Adjusting strain along [110] under uniaxial stress in CsPbIBr2 (P4/mmm) until the transverse strain matches the target

Target for CsPbIBr2 (P4/mmm): a transverse strain of 0.264 %, within 0.050 %. I change the strain along [110] under uniaxial stress and calculate each setting with PET-MAD-S 1.6 in UPET. I can only run the calculations at -1.6, -0.8, +0.8 and +1.6 %.

Run 1 at −1.6 %: 0.567 %. Result is too high. From physics, a crystal that is stretched in one direction usually shrinks across it. Next I ran +0.8 %, and it gave −0.253 %. Drawing a straight line through the last two points puts the target near −0.71 %. At −0.8 %, the nearest available, the result is 0.290 %. Good enough: the result is within tolerance, and I made three runs in total.